The task is to find, among 11 crystals of space group Fm-3m, the one with a band gap of 6.4 eV within 0.3 eV. Calculations with HSE06@PBE in GPAW 26.7.0 treat the candidates one by one. The crystal structures come from an earlier relaxation with a different method, r2SCAN.

The following table lists the mean atomic mass of each candidate, which is already known.

| candidate | mean atomic mass (u) |
|---|---|
| Sr2HfSiO6 | 47.78 |
| Rb2SiF6 | 34.78 |
| SrSn2PbO6 | 62.82 |
| Cs2NaLaCl6 | 64.04 |
| Cs2SiF6 | 45.32 |
| Tl2TeI6 | 144.20 |
| Ca2LiReO6 | 36.93 |
| Sr2ZrHfO6 | 54.09 |
| Sr2NbAlO6 | 39.11 |
| Ba2ZrHfO6 | 64.04 |
| K2SiF6 | 24.47 |

The search relies on a trend from earlier results for crystals of space group Fm-3m: where the mean atomic mass is higher, the band gap is mostly smaller.

K2SiF6 comes first and gives 9.9 eV. The result exceeds the target. The search moves to a higher mean atomic mass and takes Cs2NaLaCl6 (64.04 u), which gives 6.6 eV. This matches the target of 6.4 eV, and the search ends after two runs.